Searching films with (110) faces for a chosen ionisation energy

The question was which of 12 films with (110) faces reaches an ionisation energy of 5.9 eV within 0.2 eV, and we answered it by calculating one candidate at a time with LDA in VASP. From earlier calculations, the candidates have the following values of mean nearest-neighbour distance.

```
candidate       crystal structure                     film  mean nearest-neighbour distance (Å)
AlP(110)              zinc blende                    7.8 Å                               2.3221
In2Si2O7(110)                C2/m                   15.4 Å                               1.7146
Na2S(110)            antifluorite                   11.3 Å                               2.7187
InSb(110)             zinc blende                   13.7 Å                               2.7879
BN(110)               zinc blende                    5.1 Å                               1.4730
In3P2N(110)                     –   12 Å, N at the surface                               2.3268
In5Bi2Sb3(110)                  –  11 Å, Bi at the surface                               2.7968
LuYN2(110)                 P4/mmm                    9.5 Å                               2.2831
GaN(110)              zinc blende                    7.9 Å                               1.8843
YScAl2N4(110)                   –    8 Å, Y at the surface                               2.0426
CaTe(110)               rock salt                    8.9 Å                               3.0177
TiO2(110)                I4_1/amd                    5.3 Å                               1.8029
```

Among films with (110) faces, a larger mean nearest-neighbour distance has mostly gone with a lower ionisation energy in earlier results, and this guides which candidate to try.

Starting with In5Bi2Sb3(110), we obtain 4.4 eV.

The result is under the target, so the next choice was In3P2N(110), with its smaller mean nearest-neighbour distance of 2.3268 Å. It gives 4.9 eV.

As this falls short of the target, we moved to YScAl2N4(110), a crystal with a smaller mean nearest-neighbour distance (2.0426 Å), which gives 2.1 eV.

Against the rule of thumb, YScAl2N4(110) took the value further from the target, which shows that the mean nearest-neighbour distance alone does not decide the outcome. The search went on. Since the result is too low, we chose BN(110), whose mean nearest-neighbour distance is smaller at 1.4730 Å, and obtained 6.7 eV.

Joining the last two results by a straight line suggests a mean nearest-neighbour distance of roughly 1.5721 Å. The closest remaining candidate is In2Si2O7(110), at 1.7146 Å, which yields 7.6 eV.

The result for In2Si2O7(110) moved away from the target, against the rule of thumb, so the mean nearest-neighbour distance is clearly not all that counts. We continued the search nonetheless. Since the result is too high, we chose GaN(110), whose mean nearest-neighbour distance is larger at 1.8843 Å, and obtained 6.0 eV.

The target, 5.9 eV, is thus matched within the tolerance, and the search ends with this crystal after six runs.